Problem: at which biaxial strain in the (0001) plane does the band gap of Zn4HgSe2S3 (Cm) reach 1.02 eV, within 0.01 eV? We answer this with calculations using HSE06@PBE in GPAW. Before these calculations, all structures had been relaxed with PBEsol. Only the settings -2, -1, 0, +1 and +2 % are available for the calculations.

Step 1: run at +2 %. The value is 1.17 eV.

The first setting lies at the end of the range. Its value is too high. So the search continues on the one side that is left, with 0 %. This gives 1.12 eV.

That step was in the right direction, but too short. The next run is at −2 %. It yields 1.02 eV.

This is within the tolerance. The search ends here.